**Screening of crystals of two elements for a given maximum zone-centre phonon frequency without LO shift**

We looked for a maximum zone-centre phonon frequency without LO shift of 662.78 cm⁻¹, within 9.00 cm⁻¹, among 14 crystals of two elements. One candidate at a time was calculated with Tersoff in LAMMPS.

Earlier calculations provide the mean nearest-neighbour distance for every candidate. These values are given in the following table.

```
candidate,structure,mean nearest-neighbour distance (Å)
SiGe,Pmm2,2.38
SiGe5,Imm2,2.42
Si11Ge,C2,2.36
Si9Ge,R3m,2.36
ZnO,zinc blende,1.97
Si7Ge,Amm2,2.36
Si3Ge,P2_1/m,2.37
Si3Ge,Fmm2,2.36
SiGe3,C2/m,2.41
Si3Ge,P3m1,2.36
Si5Ge3,Amm2,2.37
SiGe5,P-3m1,2.42
GaAs,zinc blende,2.45
SiO2,P6_322,1.64
```

Earlier results for crystals of two elements show that those with a larger mean nearest-neighbour distance mostly have a lower maximum zone-centre phonon frequency without LO shift. This trend guides the choice of candidates. For the first candidate, Si7Ge, the maximum zone-centre phonon frequency without LO shift came out as 527.67 cm⁻¹. Since the value was below the target, we chose a crystal with a smaller mean nearest-neighbour distance. The choice was ZnO, at 1.97 Å, which gave 660.62 cm⁻¹. It is therefore the crystal that was looked for. The search required two runs.